The question is which of 17 crystals of space group P3m1 has a longitudinal speed of sound of 3.957 km/s to within 0.200 km/s. The longitudinal speed of sound is obtained candidate by candidate from SevenNet-l3i5 calculations in SevenNet. For each candidate, the mean atomic mass is known in advance, as the following table shows.

<table>
<tr><th>candidate</th><th>mean atomic mass (u)</th></tr>
<tr><td>Si11Sn</td><td>36</td></tr>
<tr><td>TaSiC2</td><td>58</td></tr>
<tr><td>AlGa4InP6</td><td>51</td></tr>
<tr><td>AlGa4InSb6</td><td>96</td></tr>
<tr><td>AlGa4InAs6</td><td>73</td></tr>
<tr><td>AlGa3Sb3P</td><td>79</td></tr>
<tr><td>AgAuSn2</td><td>136</td></tr>
<tr><td>ZrNbCN</td><td>53</td></tr>
<tr><td>CrWCN</td><td>65</td></tr>
<tr><td>Nb2GeC</td><td>68</td></tr>
<tr><td>TiV4CN4</td><td>32</td></tr>
<tr><td>Cd4SiGeO8</td><td>48</td></tr>
<tr><td>MgSnN2</td><td>43</td></tr>
<tr><td>CoNiPt</td><td>104</td></tr>
<tr><td>LiBSe2</td><td>44</td></tr>
<tr><td>ScInO3</td><td>42</td></tr>
<tr><td>LaLuSO2</td><td>76</td></tr>
</table>

To decide which candidate to try, we rely on earlier results for crystals of space group P3m1, in which those with a higher mean atomic mass mostly have a lower longitudinal speed of sound.

1. Beginning with TaSiC2, we find a longitudinal speed of sound of 6.067 km/s.
2. That is too high, so the next candidate should have a higher mean atomic mass: AlGa4InSb6, with 96 u, which gives 3.275 km/s.
3. A linear estimate based on the last two results gives a mean atomic mass of about 87 u, and AlGa3Sb3P, with 79 u, is closest among the remaining candidates. Its result is 3.859 km/s.

This is the crystal we were looking for, so the search ends here after three runs.